## Dependence of the density of Fe3Ni (C2/m) on biaxial strain in the (001) plane

This section determines the biaxial strain in the (001) plane at which the density of Fe3Ni (C2/m) reaches 8.58 g/cm³, within 0.01 g/cm³, using PBEsol calculations in Quantum ESPRESSO. Calculations are available only at the settings -1.6, -0.8, 0 and +0.8 %.

The search begins at 0 %, where the result is 8.52 g/cm³. The value obtained so far is too low. Since stretching a crystal usually lowers its density, the next run uses -1.6 %, which gives 8.65 g/cm³. The last two runs, joined by a straight line, point to roughly -0.74 %. At -0.8 %, the closest setting that can be used, the result is 8.58 g/cm³. This value lies within the tolerance of the target, so the search stops here.